For PbTe (rock salt), the share of Pb replaced by Sn that brings the entropy at 298 K to 50.2 J/(K·mol of atoms) within 0.2 J/(K·mol of atoms) was sought through calculations with PBEsol in VASP 6.6.1. No settings other than 0, 25, 50, 75 and 100 % can be used in the calculations.

A first run was made at 0 % and gave 54.6 J/(K·mol of atoms).

Since the first run, at the outermost setting, gave too high a value, only one direction was left open. Accordingly, 50 % was examined next, and 52.8 J/(K·mol of atoms) was obtained.

The last step went in the right direction but not far enough, so the next run was made further on, at 75 %. It gave 51.5 J/(K·mol of atoms).

A linear estimate from the last two runs places the target near 100 %. The run was made at 100 %, the closest setting available, and gave 50.2 J/(K·mol of atoms).

As this falls within the tolerance, no further settings were examined.